# How I picked one of the crystals that contain aluminium for its formation energy

The question is which of 14 crystals that contain aluminium has a formation energy of -0.468 eV/atom, within 0.050 eV/atom. I calculated the formation energy one candidate at a time with PBEsol in VASP. For each candidate, the volume per atom is known from earlier calculations and is shown below.

```
candidate	structure	volume per atom (Å³)
Al4CoNiPt2	Pm	13.14
Al7Sn	P4/mmm	17.62
Al6NiPt3Ru2	Cm	13.42
Sc3AlGaN5	Cm	10.33
Al2CO	P-4m2	11.13
AlCoNiCu	I-4m2	11.22
MnAl2ReGe2	P-4m2	15.61
AlGa3As4N8	P3m1	13.84
Al2Ga5Sb3As4	R3m	25.33
SrAl2In2	Imm2	24.87
Zr4AlInN2	P-6m2	16.58
AlGa2In3Sb6	C2	31.65
Al4BSb2As3	R3m	23.58
Zn4Al7Ga	R3m	17.45
```

Earlier results for crystals that contain aluminium suggest that the formation energy is mostly higher when the volume per atom is larger. That guided my choice.

For Zn4Al7Ga, my first candidate, the formation energy is 0.051 eV/atom.

Since the value is too high, the next choice is AlCoNiCu, whose volume per atom is smaller at 11.22 Å³. The result is -0.211 eV/atom.

This is too high, so a crystal with a smaller volume per atom is next: Sc3AlGaN5, with 10.33 Å³. It gives -1.497 eV/atom.

That is too low. The next candidate has a larger volume per atom. It is Al2CO, at 11.13 Å³, and it gives -1.275 eV/atom.

Short answer: I didn't find one. Based on the results so far and the rule behind the search, the crystal should have a volume per atom between 11.13 Å³ and 11.22 Å³, and I have no untried candidate in that range. For reference, the closest was AlCoNiCu with -0.211 eV/atom.